Which of 13 crystals that contain titanium reaches a bulk modulus of 165.2 GPa, within 6.0 GPa? Each candidate is calculated in turn with PET-OMat-S in UPET 0.3.1.

The table below lists the volume per atom of every candidate, taken from earlier calculations.

| candidate | structure | volume per atom (Å³) |
|---|---|---|
| Ti2Ta2NiRu5 | P4mm | 14.79 |
| Ti2VMoSi4 | Pmm2 | 14.53 |
| ZrTiCu | P4/nmm | 17.49 |
| Ti3NbSi2Ge2 | Pmmm | 15.80 |
| TiGa5Cu2 | I4/mmm | 14.85 |
| Ti2NiRuSi2 | R-3m | 15.54 |
| HfTi2CN2 | P3m1 | 10.58 |
| Ti6FeTeS | P-6 | 15.96 |
| Zr2Hf3TiN6 | P2/m | 11.54 |
| TiNb3Al2Ru6 | P-3m1 | 15.06 |
| TiGa2Ag | Heusler | 16.77 |
| Ti4Fe3Co | Im-3m | 12.96 |
| TiNb3N2 | Imm2 | 13.69 |

Among crystals that contain titanium, a larger volume per atom has mostly come with a lower bulk modulus in earlier results, which guides the selection.

The search starts with HfTi2CN2, which gives 252.0 GPa.

Since the result is too high, TiNb3N2 is taken next, with its larger volume per atom of 13.69 Å³. It gives 189.5 GPa.

A linear estimate from the last two results places the target near a volume per atom of 14.90 Å³. The closest remaining candidate is TiGa5Cu2 (14.85 Å³), which gives 93.6 GPa.

The last two results, joined by a straight line, point to a volume per atom of about 13.98 Å³. Of the remaining crystals, Ti2VMoSi4, with 14.53 Å³, is closest and gives 154.7 GPa.

After four runs, the search closes without a match. The guiding rule and the data gathered point to a volume per atom between 13.69 Å³ and 14.53 Å³, but none of the remaining candidates lies there. The nearest value obtained was that of Ti2VMoSi4, at 154.7 GPa.